We run VASP 6.6.1 with PBEsol at several values of the biaxial strain in the (100) plane until the in-plane stress of Cu2GeTe3 (Imm2) lies within 0.20 GPa of 1.54 GPa. Runs are possible only at -2, -1, +1 and +2 %, and the search therefore stays within this set.

At +1 %, the first calculation yields 0.86 GPa. The current value is too low. Since more stretching needs more tensile stress, the search moves to +2 %, which gives 1.67 GPa. The result meets the target of 1.54 GPa within the tolerance, so the search stops here.